## Screening crystals of four elements for a target band gap

This search looks for a crystal with a band gap of 4.74 eV, within 0.20 eV, among 14 crystals of four elements. Each candidate is calculated separately with HSEsol as implemented in VASP 6.6.1. Geometries were taken from a prior relaxation with r2SCAN. The table below gives the known mean atomic mass of every candidate.

| candidate | mean atomic mass (u) |
|---|---|
| SrAg4CS (P-6m2) | 80 |
| Ti2GeSnO8 (P3) | 35 |
| YSc2In2N5 (Cmmm) | 48 |
| ScNbPb2O6 (Pmm2) | 65 |
| Ba2ScNbO6 (P4/mmm) | 51 |
| TiSnPb2O6 (Fm-3m) | 68 |
| LaScAl2O6 (P-3m1) | 33 |
| Sc2GeTe2Se2 (I-4m2) | 82 |
| AlIn5As5P (Pm) | 84 |
| KZr2BiO6 (I-42m) | 53 |
| LaZnAuAs2 (P3m1) | 110 |
| YScAl2O6 (P-3m1) | 28 |
| GaIn2B3Sb6 (P3m1) | 89 |
| Sr2TiSnO6 (Fm-3m) | 44 |

Within crystals of four elements, earlier results associate a higher mean atomic mass mostly with a smaller band gap, which guides the choice.

1. The first calculation, for TiSnPb2O6, gives 3.68 eV.
2. As the result lies below the target, Ba2ScNbO6 is chosen next for its lower mean atomic mass of 51 u. It yields 1.73 eV.
3. For Ba2ScNbO6, the result departs from the target instead of approaching it. This indicates that the mean atomic mass does not account for everything. The search continues nonetheless. Since the value falls short of the target, the search moves to a lower mean atomic mass and takes YScAl2O6 (28 u). Its result is 5.55 eV.
4. A straight line through the last two results places the target at a mean atomic mass of about 33 u. Of the remaining candidates, LaScAl2O6 comes closest, at 33 u, and gives 4.95 eV.
5. Joining the two latest results by a straight line gives a mean atomic mass of roughly 35 u for the target. Among those left, Ti2GeSnO8, with 35 u, lies nearest. Its result is 5.39 eV.
6. Against the rule of thumb, Ti2GeSnO8 lies further from the target than the previous candidate. The mean atomic mass is therefore not the only factor, and the search goes on. With the value too high, the next choice is Sr2TiSnO6, whose mean atomic mass of 44 u is higher. The calculation gives 4.77 eV.

With this result the target of 4.74 eV is met within the tolerance, and the search among the crystals ends here.